Finding a crystal with a wanted formation energy among crystals of three elements

Which of 10 crystals of three elements has a formation energy of -0.3118 eV/atom, within 0.0300 eV/atom? To find out, I calculated the formation energy of the candidates one at a time with r2SCAN in the unnamed plane-wave code.

For each candidate, the mean nearest-neighbour distance has been calculated previously and is given in the following table.

```
candidate  structure  mean nearest-neighbour distance (Å)
TaNbGe          P3m1                                 2.62
Ta3NbSi2        Fmm2                                 2.60
GaIn6Sb7         R3m                                 2.80
Al2BiAs         P3m1                                 2.54
WMoN2           Imm2                                 2.16
CaY6Ag         P-6m2                                 3.48
NaZn4Sb2        R-3m                                 2.74
Ta4Si3Ge        Pmmm                                 2.58
TiTaN2          Imm2                                 2.16
InMo3Te3      P6_3/m                                 2.85
```

In earlier results for crystals of three elements, the mean nearest-neighbour distances and formation energies mostly rise together, a larger mean nearest-neighbour distance going with a higher formation energy. I used this when choosing among the candidates.

The search began with TiTaN2, which gave -1.4444 eV/atom.

This value is too low. A larger mean nearest-neighbour distance was called for, so I chose InMo3Te3, at 2.85 Å, which gave -0.2997 eV/atom.

This is the crystal sought. The search took two runs in total.